Among 13 crystals of three elements, the search looks for a formation energy of −2.03 eV/atom, allowing 0.10 eV/atom. Each candidate is calculated separately with LDA in SIESTA.

Known beforehand for all candidates is the mean atomic mass, given here:

```
candidate  structure  mean atomic mass (u)
PdPt3Si4          Pm                   100
In2Pb2Se5      P-3m1                   115
CdZnS2           R3m                    60
Sn3Se5S         P31m                    87
LiGaSe2       Pna2_1                    59
SiSn5C6         P31m                    58
TaVN2           P3m1                    65
BiVO4           Cmmm                    54
Cu3PtSn4        P2/m                   108
HfVO4         I4_1md                    49
TaNb3O10          Cm                    44
WMoO6         P4/nmm                    47
MgGe2O4         Imma                    33
```

For crystals of three elements, earlier results link a higher mean atomic mass to a higher formation energy in most cases. Candidates are chosen with this in mind. The search starts with CdZnS2, which gives −0.76 eV/atom. Above target, so the next candidate is MgGe2O4, with a lower mean atomic mass of 33 u. It gives −2.06 eV/atom. MgGe2O4 meets the target of −2.03 eV/atom with −2.06 eV/atom, after two runs.